## Finding the biaxial strain in the (001) plane that gives SrFe2As2 (I4/mmm) the volume per atom we want

Our goal here is a volume per atom of 18.261 Å³ for SrFe2As2 (I4/mmm), within 0.007 Å³. We vary the biaxial strain in the (001) plane and calculate each setting with rev-vdW-DF2 in CP2K. Here the calculations cover 0, +1, +2 and +3 % and no other settings.

Our first try is at 0 %, and it comes out at 18.166 Å³. Right now we are too low. Here the physics helps: stretching a crystal usually gives it more volume. That points us to +1 %, which gives 18.215 Å³. A straight line through the last two runs hits the target at about +1.9 %. The nearest setting we can use is +2 %, and it gives 18.259 Å³. Close enough: the result sits within the tolerance, so the search ends here.